Selection by density within crystals of space group P4/mmm that contain boron

Which of 12 crystals of space group P4/mmm that contain boron has a density of 12.1 g/cm³, to within 0.4 g/cm³? To answer this, candidates are calculated one after another with PBE, using VASP.

The known values of mean atomic mass for the candidates are collected in the table below.

\begin{tabular}{lr}
\hline
candidate & mean atomic mass (u) \\
\hline
BN & 12.41 \\
B2N3O & 13.27 \\
SiB4N & 14.22 \\
SiB & 19.45 \\
Ru3B2 & 64.97 \\
Al3BN2 & 19.96 \\
Ta3B2N & 96.41 \\
B3Bi2Br & 88.38 \\
HfB & 94.65 \\
Y2ZnB4 & 40.92 \\
YCuBP & 48.56 \\
SiB4C & 13.89 \\
\hline
\end{tabular}

For crystals of space group P4/mmm that contain boron, a higher mean atomic mass has mostly been accompanied by a higher density in earlier results. This relation is used to direct the search.

The first candidate is SiB4C, whose density comes out as 2.5 g/cm³.

Since the value falls short of the target, the next candidate was chosen with a higher mean atomic mass. This is Ta3B2N, at 96.41 u, and the result was 12.1 g/cm³.

This crystal is therefore the one sought, and the search is concluded after two runs.